Picking a crystal with a set band gap from crystals of space group C2/m

Among 10 crystals of space group C2/m, we look for one with a band gap of 4.75 eV, within 0.20 eV, calculating each candidate separately with HISS in the unnamed plane-wave code. The crystal structures had been relaxed with r2SCAN before these calculations. The table below lists the mean atomic mass of each candidate, which is already known.

| candidate | mean atomic mass (u) |
|---|---|
| Nb2Se5 | 83 |
| ScAl2Ag3O6 | 43 |
| BaAuO2 | 92 |
| YSc2In2N5 | 48 |
| Ba3IrO6 | 70 |
| Nb2O5 | 38 |
| Ti3TaMn4 | 68 |
| ZrIn2F6 | 48 |
| Sc2AlAg3O6 | 45 |
| MoP2 | 53 |

The choice here is guided by earlier results for crystals of space group C2/m: a higher mean atomic mass mostly comes with a smaller band gap. Calculating YSc2In2N5 first gives a band gap of 3.09 eV. Since the value is too low, we turn to Nb2O5, with a lower mean atomic mass of 38 u. The result is 4.75 eV. With this result, the search has found its crystal after two runs.